**Minimum optical phonon frequency of NbW (Cmmm) versus pressure: search for a target value**

Target: a minimum optical phonon frequency of 169.25 cm⁻¹ for NbW (Cmmm), within 0.40 cm⁻¹. The pressure is varied, and each run is calculated with PBE in GPAW. Results can be obtained for 0, 3, 6, 9 and 12 GPa, but not for intermediate or other settings.

The run at 0 GPa comes first and gives 161.99 cm⁻¹.

With the value of the first run too low at the extreme setting, the search can proceed in one direction only. It continues with 3 GPa, giving 164.34 cm⁻¹.

By linear estimate from the last two runs, the target lies at about 9.3 GPa. The run at 9 GPa, the nearest setting available, gives 168.18 cm⁻¹.

A straight line through the two latest results meets the target near 10.7 GPa, so 12 GPa is run next. It gives 170.20 cm⁻¹.

No available setting reaches the target of 169.25 cm⁻¹ within tolerance. The results for the neighbouring settings 9 GPa and 12 GPa bracket it, but neither is close enough. The closest is 12 GPa, with 170.20 cm⁻¹, and a straight line between the two results reaches the target at about 10.6 GPa.

The runs, listed in the order in which they were made:

| pressure (GPa) | min. optical phonon at Γ (cm⁻¹) |
|---|---|
| 0 | 161.99 |
| 3 | 164.34 |
| 9 | 168.18 |
| 12 | 170.20 |